## Target minimum direct gap for Hf2GeSnO8 (Immm): search over pressure

The aim is to find the pressure at which the minimum direct gap of Hf2GeSnO8 (Immm) reaches 2.257 eV, within 0.010 eV. This is determined by calculations with PBE in VASP. The calculations used structures previously relaxed with PBEsol. Calculations are available only at the following settings: 0, 2.5, 5, 7.5 and 10 GPa.

Run 1 is made at 0 GPa and gives 2.043 eV. The first run used the extreme setting at one end of the available range, and its value was already too low. Only settings on one side of it could therefore raise the value, and the next run used 5 GPa, which gave 2.185 eV.

A straight line through the last two runs reaches the target at about 7.5 GPa. The nearest available setting is 7.5 GPa, which gives 2.251 eV. The deviation from the target is within the tolerance. The search therefore ends.